The question here is which of the 8 crystals that contain bismuth comes to an effective electron mass of 0.130 mₑ, to within 0.007 mₑ. Calculations are done one candidate at a time, with r2SCAN in VASP. The calculations use structures previously relaxed with a different method, PBE+D3(BJ). Earlier calculations give the following values of minimum direct gap for the candidates:

```json
[
  {"candidate": "BiSbS3 (P2_1/m)", "minimum direct gap (eV)": 0.692},
  {"candidate": "BiSb3Te2Se4 (Pm)", "minimum direct gap (eV)": 0.459},
  {"candidate": "CuBiSCl2 (Cmcm)", "minimum direct gap (eV)": 0.852},
  {"candidate": "Bi3SbS6 (R3m)", "minimum direct gap (eV)": 0.656},
  {"candidate": "BiSeS (C2/m)", "minimum direct gap (eV)": 1.195},
  {"candidate": "HgBiO2 (C2/m)", "minimum direct gap (eV)": 1.407},
  {"candidate": "BiTeF (P6_3mc)", "minimum direct gap (eV)": 1.625},
  {"candidate": "Bi2TeSeS (R3m)", "minimum direct gap (eV)": 0.378}
]
```

Among crystals that contain bismuth, a larger minimum direct gap has mostly gone with a larger effective electron mass in earlier results. The search used this as a guide. First candidate: Bi3SbS6, 0.238 mₑ. Too high. Moving to a smaller minimum direct gap, the search takes Bi2TeSeS, at 0.378 eV, which returns 0.130 mₑ. The result lies within the tolerance, which makes this the crystal being looked for.